Which of 9 crystals of space group Pm that contain germanium has a density of 10.45 g/cm³, within a tolerance of 0.20 g/cm³? To answer this, the density of individual candidates is calculated in turn with PBE in VASP 6.6.1. The table below gives the mean atomic mass of the candidates, known before the search begins.

```
candidate   mean atomic mass (u)
NiPtGe                     108.8
Ni8Si3Ge                    52.2
HfGe5N8                     46.7
TiNiWMoGe8                  80.6
Pd5Pt3Ge8                  106.1
Si5GeP7N                    31.7
ZrSi2Ge3N8                  34.1
Si3Ge2SnC2                  46.5
Co2PdPtGe4                  88.7
```

For crystals of space group Pm that contain germanium, previous results suggest that the mean atomic mass and the density tend to rise together: those with a higher mean atomic mass mostly have a higher density. This serves as a guide in the present search.

1. The first candidate is Ni8Si3Ge, with a density of 7.67 g/cm³.
2. This value is too low, so a crystal with a higher mean atomic mass is considered next: TiNiWMoGe8, whose mean atomic mass is 80.6 u. It gives 8.21 g/cm³.
3. To raise the result, a candidate with a higher mean atomic mass is selected, namely Pd5Pt3Ge8 (106.1 u). It yields 10.54 g/cm³.

The result matches the target of 10.45 g/cm³ within the tolerance, so this crystal is identified as the one sought.